A target effective electron mass among crystals of four elements

Among 12 crystals of four elements, we look for one with an effective electron mass of 0.681 mₑ, within 0.020 mₑ. The effective electron mass is calculated for one candidate at a time with LDA in GPAW 26.7.0. The atomic positions and cell shapes come from an earlier relaxation with HSE06, a different method from the one used for the values themselves. For each of the candidates, the band gap is known from previous calculations:

```
candidate    structure  band gap (eV)
Li2InBS4           I-4          2.850
Al3GaIn6P10         C2          1.023
Li8TiSnO8         Amm2          3.469
Li8SiSnO8         Amm2          3.387
BaSrPb2O6         Imm2          0.382
Li8SnPbO8         Amm2          1.966
Al5Ga3As4P4         Cm          0.392
Zn4SiGeO8          I-4          2.280
Al3GaAs2P2         P-1          0.396
Cu2HgSiS4        I-42m          0.431
AlGaIn3P5       C222_1          0.947
SrAgBiSe3       P2_1/m          0.645
```

In earlier results for crystals of four elements, the band gap and the effective electron mass have mostly risen together, so that a larger band gap meant a larger effective electron mass. The search follows this trend. First in line is Li8SnPbO8, with a result of 0.542 mₑ. Too low, so we move to a larger band gap. The choice is Li2InBS4, whose band gap is 2.850 eV, and its result is 0.385 mₑ. The result for Li2InBS4 moved away from the target, against the rule of thumb, so the band gap is not all that counts. The search goes on. To bring the value up toward the target, we take Li8TiSnO8, with a larger band gap of 3.469 eV. Its result is 0.746 mₑ. A straight line through the last two results puts the target at a band gap of about 3.358 eV. Of the candidates left, Li8SiSnO8 comes nearest (3.387 eV), and it gives 0.667 mₑ. The target of 0.681 mₑ has now been reached closely enough, and this crystal ends the search after four runs.